### Screening crystals of space group R3m for a specified minimum direct gap

Among 8 crystals of space group R3m, a minimum direct gap of 3.23 eV, within 0.10 eV, is sought. Each candidate is calculated in turn with PBE in SIESTA 5.4.2. Structures were relaxed beforehand with PBEsol. Known mean atomic mass of the candidates:

| candidate | mean atomic mass (u) |
|---|---|
| Zn3AlGaO6 | 35.3 |
| Al2In2As3P | 67.4 |
| Zn2In2CdO6 | 51.7 |
| In5As2P3 | 81.7 |
| Ca3SbPO8 | 30.8 |
| Ca2ZrSnO6 | 38.6 |
| Zn2Ga2CdO6 | 43.5 |
| Zn2Al2CdO6 | 35.7 |

The choice is guided by earlier results for crystals of space group R3m: a higher mean atomic mass usually comes with a smaller minimum direct gap.

1. In5As2P3 is calculated first and gives 0.31 eV.
2. The value falls short of the target, so the next candidate has a lower mean atomic mass. Zn2Ga2CdO6, at 43.5 u, gives 0.32 eV.
3. The value lies below the target, so Ca3SbPO8 is chosen for its lower mean atomic mass, 30.8 u. It yields 3.16 eV.

That is close enough to the target, and this crystal is the one looked for.